Biaxial strain in the (001) plane as a control on the volume per atom of FeAsS (P2_1/c)

At which biaxial strain in the (001) plane does the volume per atom of FeAsS (P2_1/c) reach 13.43 Å³, within 0.02 Å³? We answer this with PET-OMAD-S calculations in UPET 0.3.1. Only the settings -2.25, -1.5, -0.75 and 0 % are available for runs.

At 0 %, the first calculation yields 13.91 Å³. The value so far is too high. Since stretching a crystal usually gives it more volume, the next run uses -1.5 %. It gives 13.58 Å³.

A straight line through the last two points hits the target at about -2.18 %. At -2.25 %, the closest available, we obtain 13.42 Å³. This falls within the tolerance. The search is complete after three runs.